The aim is to find the pressure that gives Ta2C (CdI2 type) an elastic constant C33 of 486.4 GPa, to within 3.0 GPa. We run calculations with PET-OMAD-S in UPET to find it. Only the following settings are possible for the runs: 0, 3, 6 and 9 GPa.

We begin with a run at 0 GPa. It gives 418.0 GPa. The search started at one end of the range, and the result was too low. That leaves only the settings on one side. I chose 3 GPa for the next run. The result was 439.8 GPa. A straight line through the last two runs reaches the target at about 9.4 GPa. The nearest setting we can use is 9 GPa. It gives 484.5 GPa. That is close enough to the target of 486.4 GPa. The search stops here.